# Locating a crystal with a given maximum zone-centre phonon frequency without LO shift among crystals of space group F-43m

Among 15 crystals of space group F-43m, which one has a maximum zone-centre phonon frequency without LO shift of 311.9 cm⁻¹, to within 10.0 cm⁻¹? Each candidate is calculated in turn with PBEsol, using the unnamed code.

The following table gives the bulk modulus for each candidate, as found in earlier calculations.

| candidate | bulk modulus (GPa) |
|---|---|
| CrFeCoGe | 241.5 |
| Mg4HfSiO8 | 156.2 |
| TiAlCuRh | 178.7 |
| Fe2CoPb | 162.1 |
| NbNiWMo | 247.0 |
| HfMnIrGe | 224.9 |
| FeCoRuSi | 246.9 |
| ZrMnIrGe | 217.7 |
| TaRhWMo | 274.4 |
| HfTiAl4 | 121.0 |
| MnAlFePt | 212.7 |
| Fe2CoGe | 226.2 |
| MnFePdSi | 212.3 |
| TiNbAlMo | 176.2 |
| TiAlRuW | 210.8 |

Among crystals of space group F-43m, a higher bulk modulus has mostly gone with a lower maximum zone-centre phonon frequency without LO shift in earlier results. This helps us decide which candidate to try. For Mg4HfSiO8, the first candidate, the calculated maximum zone-centre phonon frequency without LO shift is 830.4 cm⁻¹. To bring the value down, we pick a crystal with a higher bulk modulus: TaRhWMo, at 274.4 GPa. This gives 221.4 cm⁻¹. A straight line through the last two results puts the target at a bulk modulus of about 256.8 GPa. Of the remaining candidates, NbNiWMo comes nearest (247.0 GPa), and it gives 227.9 cm⁻¹. The value lies below the target, and the next choice is therefore HfMnIrGe, with a lower bulk modulus of 224.9 GPa. Its result is 228.6 cm⁻¹. Too low. A lower bulk modulus should help, so TiAlRuW is next, with a bulk modulus of 210.8 GPa. It gives 330.1 cm⁻¹. From a straight line through the two most recent results, we need a bulk modulus of about 213.3 GPa. MnAlFePt, with 212.7 GPa, is the closest of the remaining candidates and gives 321.3 cm⁻¹. This crystal meets the requirement, so no further candidates need to be checked.